Our question concerns BaNaNbBiO6 (F-43m): for which pressure is its density equal to 6.445 g/cm³, within a tolerance of 0.030 g/cm³? We answer it by calculation, using VASP 6.6.1 with PBE. The available settings are limited to 0, 4, 8, 12 and 16 GPa, and the answer must be sought among these.

The first run, at 0 GPa, gives 6.087 g/cm³. Our result is too low, and we use what is known to decide the next step. As pressure raises the density, the appropriate setting is 4 GPa. With it we obtain 6.267 g/cm³. The last two runs define a straight line, which crosses the target at approximately 8.0 GPa. At the nearest available setting, 8 GPa, we obtain 6.430 g/cm³. This is within the tolerance of the target, so the search ends here after three runs.